**Search over biaxial strain in the (0001) plane for a chosen mean nearest-neighbour distance of MnS (R-3m)**

I want the biaxial strain in the (0001) plane at which MnS (R-3m) has a mean nearest-neighbour distance of 2.5548 Å, to within 0.0020 Å. The runs are PBEsol calculations in GPAW 26.7.0. My calculations are restricted to 0, +1.2, +2.4 and +3.6 %, so the answer has to come from those runs.

Starting point: +2.4 %, giving 2.5427 Å. The last result is too low, and stretching a crystal usually moves its atoms apart. I therefore chose +3.6 % as the next setting. Result: 2.5548 Å. Close enough to 2.5548 Å. I stop the search after two runs.